This section looks at the volume per atom of AlInCu2O4 (C2/m). We look for the strain along [010] under uniaxial stress where it equals 11.541 Å³, within 0.010 Å³. All runs use LDA in GPAW. Only the following settings are possible for the runs: -1.6, -0.8, 0, +0.8 and +1.6 %.

We start at -1.6 %. The result is 11.332 Å³. The value so far is too low. We know that stretching a crystal usually gives it more volume. So the next run used -0.8 %. It gave 11.384 Å³. A straight line through the last two runs reaches the target at about +1.62 %. The nearest setting we can use is +1.6 %. It gives 11.538 Å³. This is within the tolerance, and the search is finished.

Here are all the runs, from first to last.

| strain (%) | volume per atom (Å³) |
|---|---|
| -1.6 | 11.332 |
| -0.8 | 11.384 |
| 1.6 | 11.538 |